The question was at which share of Mo replaced by W ZrMo3Te8 (Pm) would have a volume per atom of 27.229 Å³, to within 0.007 Å³. Calculations with rVV10 in the unnamed plane-wave code were used to answer it. We were able to run the calculations at 0, 33.3, 66.7 and 100 % and at no other settings.

The first setting tried was 100 %, and the result was 27.368 Å³. Since the first run had been at the end of the available settings and its value was too high, the remaining candidates all lay on one side. Running 33.3 % next gave 27.285 Å³. The direction was right but the step was too small. A run further on, at 0 %, gave 27.233 Å³. This was within the tolerance of the target, so the search ended.

The runs were recorded in the table below in the same order as they were made.

```
share replaced (%)  volume per atom (Å³)
100                               27.368
33.3                              27.285
0                                 27.233
```